Determination of the biaxial strain in the (001) plane at which MgO (rock salt) attains a target band gap

The biaxial strain in the (001) plane at which the band gap of MgO (rock salt) reaches 4.411 eV, within 0.020 eV, was sought by calculations at the PBEsol level with Quantum ESPRESSO. No runs can be carried out except at 0, +0.8, +1.6 and +2.4 %.

The first run, at +2.4 %, gave 4.284 eV. A value below the target was obtained in the first run, which used a setting at one end of the range. The search is therefore continued on the one remaining side, with +0.8 %. The result is 4.518 eV. The last two results, joined by a straight line, place the target at about +1.53 %. At +1.6 %, the nearest setting available, 4.401 eV was obtained. The tolerance is met, and the search is concluded with three runs in total.